**Selection from crystals of three elements by effective hole mass**

Which of 13 crystals of three elements has an effective hole mass of 0.554 mₑ within 0.100 mₑ? To answer this, the effective hole mass was calculated candidate by candidate using PBE in SIESTA 5.4.2. Atomic positions and cell parameters were taken from earlier relaxations with LDA. Values of the band gap from earlier calculations are collected below for all candidates.

```
candidate  structure  band gap (eV)
LuTaO4            Pc           3.62
Sr3Ca2O5        C2/m           3.32
TiGe3C4         P3m1           1.05
ZnPbS2           R3m           0.58
K3NaS2         Fd-3m           1.95
HfSi5N8           Pm           2.96
Mg7ZnO8         Cmmm           3.84
ZrSi5N8           Pm           2.64
ZnCd6S7        I-4m2           1.51
WAs2O7        P2_1/c           2.66
MgZnO2          P3m1           1.82
GaAlSb2           Cm           0.63
Ca3W2O9         R-3c           3.29
```

Among crystals of three elements, a larger band gap has mostly gone with a larger effective hole mass in earlier results, and the selection was made accordingly.

Starting with K3NaS2, the effective hole mass comes out as 2.777 mₑ. Since the value exceeds the target, GaAlSb2 was taken next because of its smaller band gap of 0.63 eV. The result is 0.145 mₑ. Connecting the last two results by a straight line gives a band gap of about 0.84 eV for the target. The next candidate, TiGe3C4 (1.05 eV), gives 0.545 mₑ. The result matches the target of 0.554 mₑ within the tolerance, so this is the crystal sought.